This entry searches 8 crystals of space group C2/m for one with a maximum zone-centre phonon frequency without LO shift of 546.0 cm⁻¹, within 20.0 cm⁻¹. Each candidate is calculated in turn with PET-MAD-S 1.6 in UPET 0.3.1. The table below lists the bulk modulus of each candidate, taken from earlier calculations.

```
candidate,bulk modulus (GPa)
TaMo5N6,282.33
Sr3PbF8,74.37
Zr2HfTiN4,216.17
In2BiSbTe4,31.13
CdPd2Pt,159.33
Sn6Te2SeS3,36.83
HfTa3C2,215.51
La5SbN4,72.20
```

Earlier results for crystals of space group C2/m show that those with a higher bulk modulus mostly have a higher maximum zone-centre phonon frequency without LO shift, which helps guide the choice.

1. A first calculation for In2BiSbTe4 yields a maximum zone-centre phonon frequency without LO shift of 121.5 cm⁻¹.
2. That is too low, so the next candidate has a higher bulk modulus: Zr2HfTiN4, with 216.17 GPa. It gives 548.0 cm⁻¹.

So this is the crystal in question, and the search stops after two runs.